### Tuning the minimum direct gap of BAs (zinc blende) through the pressure

At what pressure does the minimum direct gap of BAs (zinc blende) reach 3.395 eV, within 0.004 eV? Calculations with revPBE in PySCF 2.15.1 answer the question. A separate method, PBEsol, was used to relax the structures first. Runs were possible at a fixed set of values, namely 0, 2.5, 5, 7.5 and 10 GPa.

A first run at 0 GPa returns 3.329 eV. The first result, from an end of the range, was too low. All remaining settings lie on one side of it. The next choice is 5 GPa. That run returns 3.374 eV. By a linear estimate, the target lies near 7.3 GPa. The next run uses the closest setting, 7.5 GPa. It returns 3.396 eV. The value falls within the tolerance. With three runs, the search is complete.